**A search over thickness of a film with (110) faces for the wanted electron affinity of CdS (zinc blende)**

The goal is an electron affinity of 4.336 eV for CdS (zinc blende), within 0.020 eV. We look for the thickness of a film with (110) faces that gives it. The runs use PBEsol in VASP 6.6.1. Nothing between the listed points is computed. The available settings are 6.2, 8.3, 10.3 and 12.4 Å.

First try: 12.4 Å. That gives 4.514 eV. With the extreme setting yielding an excessive value in the first run, the remaining candidates all lie on a single side. The subsequent calculation at 10.3 Å returns 4.402 eV. Right direction, too small a step. We push on to 8.3 Å. The result is 4.334 eV. This is close enough to 4.336 eV. We are done, after three runs.